Our question concerns Ti4CN3 (R-3m): what biaxial strain in the (0001) plane brings its mean nearest-neighbour distance to 2.1125 Å, give or take 0.0020 Å? To find out, we run PBE calculations in Quantum ESPRESSO. Keep in mind that runs are available only at -4.5, -3, -1.5 and 0 %, so the answer has to be one of these values.

We begin with a run at 0 %, which gives 2.1268 Å. Our current result is too high, and we know that stretching a crystal usually moves its atoms apart. This tells us which side of the range to search, and the next run, with −1.5 %, gives 2.1118 Å. This meets the target of 2.1125 Å within the tolerance, and the search is complete.